**Locating a target formation energy among crystals that contain manganese**

Among 12 crystals that contain manganese, one with a formation energy of -1.73 eV/atom to within 0.07 eV/atom is sought. Each candidate in turn is calculated with PBEsol in SIESTA. The search can draw on the mean atomic mass of each candidate, already known and given in the table below.

| candidate | structure | mean atomic mass (u) |
|---|---|---|
| LaMn4Zn8 | I4/mmm | 68 |
| TiMn2 | P6_3/mmc | 53 |
| MnCuSb | I-4m2 | 80 |
| Mn4FeCuO8 | F-43m | 33 |
| Mn5Co4Pd | P4/mmm | 62 |
| MnO2 | Fd-3m | 29 |
| ScMn3S4 | R-3m | 42 |
| Sr2Mn2ZnPb3 | I4mm | 122 |
| MnFeNi2 | Cmmm | 57 |
| MnGaCu2Te4 | I-4 | 95 |
| MnFe2Ni6Pt3 | Pmm2 | 92 |
| MnFe2Co | Pmmm | 56 |

Earlier results for crystals that contain manganese show that those with a higher mean atomic mass mostly have a higher formation energy. This relation guides the choice among the candidates. MnFe2Co is taken first, with a result of 0.04 eV/atom. The value exceeds the target, so the search moves to a lower mean atomic mass, taking MnO2 (29 u). Its result is -1.72 eV/atom. The result agrees with -1.73 eV/atom within the tolerance, which identifies this crystal as the one sought.